The aim is to find the biaxial strain in the (100) plane at which LuNi4P2 (P4_2/mnm) attains a density of 9.11 g/cm³ (tolerance 0.01 g/cm³). Calculations with PBEsol in the unnamed plane-wave code are used to answer this. The admissible settings are limited to -0.75, 0, +0.75 and +1.5 %.

Starting at 0 %, the value obtained is 9.17 g/cm³. At this stage the result is too high. It is known that stretching a crystal usually lowers its density. The search therefore moves to +0.75 %, where the value is 9.11 g/cm³. This meets the target within the tolerance. The search concludes after two runs.